Which biaxial strain in the (11-20) plane gives Re3N (P-6m2) a mean nearest-neighbour distance of 2.2901 Å, within 0.0010 Å? Each run is a PET-OMAD-S calculation in UPET 0.3.1. Only the settings 0, +1, +2 and +3 % are open for runs.

Initial setting 0 % gives 2.2807 Å.

The last result is too low, and stretching a crystal usually moves its atoms apart. The next run therefore uses +1 % and gives 2.2898 Å.

This is within the tolerance, so the search ends.